This section shows how to search a set of 15 crystals that contain platinum for a volume per atom of 25.5 Å³, within 0.3 Å³. The volume per atom of each candidate is calculated in turn with PET-OMat-S in UPET. For every candidate the mean atomic mass is already known, as listed in the following table.

```
candidate	structure	mean atomic mass (u)
CoPd4PtSi2Ge	Pm	90
Zn4Ni3Pt	R3	79
MnFe2Pd7Pt2	Pmm2	108
PtSb4	Ccce	136
Fe2PdPt	P4mm	103
SrFePt	Imma	113
FePt	CsCl type	125
AlGaPt	R-3m	97
DyFePt4	P-6m2	166
Al4Ni3Pt	R3	60
MnFePt2	I-4m2	125
FeNi6Pt	Cmcm	75
Pt3Si2	Cmcm	128
NiPdPt6Si8	Cm	98
NiCu3Pt	R3m	89
```

Within crystals that contain platinum, earlier results show that the volume per atom is mostly larger when the mean atomic mass is higher. This observation guides the choice that follows.

1. A first calculation is made for FeNi6Pt. The result is 11.6 Å³.
2. The result falls short of the target. Following the rule of thumb, we move to a higher mean atomic mass and calculate PtSb4, whose mean atomic mass is 136 u. The result is 25.6 Å³.

Since the value lies within the tolerance, this is the crystal we set out to find. In total the search required two runs.